The question addressed here is what pressure gives In2AsP (P-4m2) a mean nearest-neighbour distance of 2.606 Å, within 0.001 Å. It is answered by a sequence of PBE calculations in CP2K. Calculations are available only at the following settings: 0, 0.5, 1 and 2 GPa.

The first run, at 0 GPa, gives 2.622 Å. So far the result is too high. It is known that pressure usually brings the atoms closer together. The search therefore moves to 0.5 GPa, which yields 2.615 Å. The straight line defined by the last two runs meets the target at approximately 1.14 GPa. The next run is therefore made at 1 GPa, the nearest available setting, giving 2.607 Å. This is close enough to the target of 2.606 Å to satisfy the tolerance. The search therefore ends, having required three runs.